r2SCAN+D3(BJ) calculations in GPAW 26.7.0 are used to find the number of layers that gives SnS2 (CdI2 type) a minimum direct gap of 2.026 eV. A result within 0.007 eV counts as a match. PBE+D3(BJ) was used for the preceding structure relaxation. The settings that can be computed are 1, 2, 3 and 4 layers.

The search starts at 1 layer. The result there is 2.170 eV. The first run sat at the edge of the available settings. It came out too high. Settings on only one side are left to try. The run with 3 layers gives 2.062 eV. The direction was right, the distance too short. A run at 4 layers gives 2.024 eV. That is within the allowed distance from 2.026 eV. The search is complete.

All runs described above are listed below in the order they were made.

| layers | minimum direct gap (eV) |
|---|---|
| 1 | 2.170 |
| 3 | 2.062 |
| 4 | 2.024 |